# Tuning the mean nearest-neighbour distance of MgZnPI (P3m1) by pressure

Search over pressure for MgZnPI (P3m1). Goal: mean nearest-neighbour distance = 2.396 Å within 0.003 Å. Runs: PET-OMAD-S, UPET 0.3.1. Runs are available only at 0, 2, 4 and 8 GPa.

Initial setting 2 GPa, result 2.417 Å. The result is too high, and pressure usually brings the atoms closer together. That points to 8 GPa, which was run next and gives 2.376 Å. From a linear fit to the last two runs, target near 5.1 GPa. Closest setting 4 GPa gives 2.397 Å. This is within the tolerance around the target of 2.396 Å, so the search ends here after three runs.

All runs described above, in the order they were made:

| pressure (GPa) | mean nearest-neighbour distance (Å) |
|---|---|
| 2 | 2.417 |
| 8 | 2.376 |
| 4 | 2.397 |